# Screening films with (110) faces by electron affinity

The task is to find, among 11 films with (110) faces, a crystal with an electron affinity of 4.163 eV, to within 0.100 eV. Each candidate is calculated separately with revTPSS in VASP. The crystal structures were relaxed beforehand with PBEsol, a different method from the one used for these values. We start from values found in earlier calculations. The following table gives the band gap for each candidate.

```
candidate       crystal structure                     film  band gap (eV)
Rb2Ag5Br7(110)                  –  14 Å, Rb at the surface           1.00
Zn2SeS(110)                     –    8 Å, S at the surface           2.17
CuBS2(110)                  I-42d                    7.0 Å           1.50
InAlN2(110)                P4/mmm                    8.8 Å           0.55
LaSO(110)                    Cmce                    5.4 Å           2.35
InN(110)              zinc blende                    3.5 Å           1.18
GaAs(110)             zinc blende                    6.0 Å           0.17
HgTe(110)                       –  12 Å, Te at the surface           0.52
SiGe(110)             zinc blende          7.8 Å, H-capped           1.21
Hg5Te3Se2(110)                  –  12 Å, Se at the surface           0.33
Na2Ag5Br7(110)                  –  14 Å, Na at the surface           1.45
```

Among films with (110) faces, a larger band gap has mostly gone with a smaller electron affinity in earlier results. This helps us decide which candidate to try.

Our first calculation is for Zn2SeS(110). The electron affinity is 3.681 eV.

That is too low, so next we pick a crystal with a smaller band gap: CuBS2(110), at 1.50 eV. It gives 3.859 eV.

The last two results define a straight line. It reaches the target at a band gap of roughly 0.36 eV, so we take Hg5Te3Se2(110), with 0.33 eV. The result is 4.753 eV.

From the last two points, a straight line gives a band gap of about 1.10 eV for the target. We pick InN(110), whose band gap of 1.18 eV is nearest, and obtain 4.198 eV.

We are now within the tolerance, so this is the crystal the search was meant to find.